The question is which biaxial strain in the (0001) plane brings the mean nearest-neighbour distance of TiNbAlC (P-6m2) to 2.283 Å within 0.001 Å. It is answered by runs with LDA in VASP 6.6.1. Runs are possible only at -0.8, 0, +0.8 and +1.6 %.

The first run, at 0 %, gives 2.289 Å. So far the value is too high. It is known that stretching a crystal usually moves its atoms apart. This points to −0.8 % as the next setting. The result is 2.283 Å. This is within the tolerance of the target. The search ends with two runs in total.